We look for the biaxial strain in the (100) plane that brings the Fermi velocity of VPt2 (Immm) to 4.89 ×10⁵ m/s, with a tolerance of 0.02 ×10⁵ m/s, using r2SCAN calculations in GPAW 26.7.0. The set of available settings is limited to -1.2, 0, +1.2 and +2.4 %.

A first run at +1.2 % yields 4.98 ×10⁵ m/s.
Since the value is too high and one run cannot indicate the direction, we try -1.2 % next. This gives 4.71 ×10⁵ m/s.
From a straight line through the two most recent points, the target lies near +0.4 %. At 0 %, the nearest available setting, the result is 4.88 ×10⁵ m/s.
That is within the tolerance, so the search finishes after three runs.